From a set of 10 films that contain silicon, a crystal with a work function of 4.15 eV, allowing a deviation of 0.06 eV, is to be found. Each candidate is calculated individually in GPAW at the PBEsol level.

Earlier calculations provide the mean nearest-neighbour distance for each candidate. These values are collected below.

```
candidate	crystal structure	film	mean nearest-neighbour distance (Å)
V2Co3Si4(111)	–	9 Å, V at the surface	2.2968
Zr2Si(101)	I4/mcm	10.3 Å	2.7135
BaSi(001)	Cmcm	16.4 Å	2.8790
WMoSi2(10-10)	P-3m1	10.7 Å	2.4667
PdSi(010)	Pnma	3.5 Å	2.3316
CoPtSiGe(100)	Pmn2_1	3.5 Å	2.3127
Si2GeSnC2(11-20)	P3m1	5.2 Å	1.9571
PtSi(001)	Pnma	11.9 Å	2.4096
TaSi2(001)	–	8 Å, Si at the surface	2.5510
ScHfSi(11-20)	P6_3/mmc	9.3 Å	2.8009
```

Earlier results for films that contain silicon show that those with a larger mean nearest-neighbour distance mostly have a smaller work function. This is used to guide the choice of candidates. A first calculation is made for WMoSi2(10-10), yielding 4.65 eV. A larger mean nearest-neighbour distance is sought in the next candidate because the last result lies above the target. This leads to TaSi2(001), with 2.5510 Å, which gives 4.15 eV. The search ends here, since this crystal reaches the target of 4.15 eV within the tolerance after two runs.